This search goes through 8 films with (0001) faces to find one with a minimum direct gap of 3.622 eV within 0.200 eV. The calculations use PBE in SIESTA, one crystal at a time.

The table below gives the mean nearest-neighbour distance of the candidates, as obtained in earlier calculations.

```
candidate      crystal structure                    film  mean nearest-neighbour distance (Å)
Si3N4(0001)               P6_3/m                   5.8 Å                               1.6826
SiO2(0001)                P3_121                   9.1 Å                               1.6138
NaLi2Bi(0001)                  –  8 Å, Na at the surface                               2.8698
YOF(0001)                   R-3m                   6.3 Å                               2.3085
Sc2O3(0001)                    –   7 Å, O at the surface                               2.0314
Li3Sb(0001)             P6_3/mmc                   4.2 Å                               2.6477
In2O3(0001)                 R-3c                   7.4 Å                               2.1080
Li3Bi(0001)                    –  8 Å, Li at the surface                               2.7497
```

Earlier results for films with (0001) faces show that those with a larger mean nearest-neighbour distance mostly have a smaller minimum direct gap. This guides the choice of the next candidate. The search begins with In2O3(0001). Its calculated minimum direct gap is 1.591 eV. Since the value is too low, the next candidate is SiO2(0001), with a smaller mean nearest-neighbour distance of 1.6138 Å. Its result is 3.719 eV. It matches the target of 3.622 eV within the tolerance, and the search stops after two runs.